Finding the share of Cd replaced by Zn that gives CdO (rock salt) a chosen lattice parameter a

The question here is at which share of Cd replaced by Zn the lattice parameter a of CdO (rock salt) reaches 4.56 Å, within 0.02 Å. I answered it with optB88-vdW calculations in SIESTA 5.4.2. Runs are possible only at the following settings: 0, 25, 50, 75 and 100 %.

A first run is made at 25 %. It gives 4.65 Å. The result is above the target. With only one run, the direction is not yet known. A second run at 50 % gives 4.56 Å. The target of 4.56 Å is met within the tolerance. The search took two runs.